# Search over biaxial strain in the (0001) plane for a wanted maximum zone-centre phonon frequency without LO shift of LiNbO2 (P6_3/mmc)

At which biaxial strain in the (0001) plane does the maximum zone-centre phonon frequency without LO shift of LiNbO2 (P6_3/mmc) reach 664.54 cm⁻¹ within 2.00 cm⁻¹? Determined by calculations with PBEsol in VASP. Only the settings 0, +1, +2 and +3 % are available for runs.

Run 1 at 0 %: 704.39 cm⁻¹. With the value from the extreme setting too high, the search moves inward to +1 %, which gives 691.24 cm⁻¹. A straight line through the last two runs reaches the target at about +3.0 %. The nearest available setting, +3 %, gives 664.68 cm⁻¹. The search is complete after three runs, as this result lies within tolerance.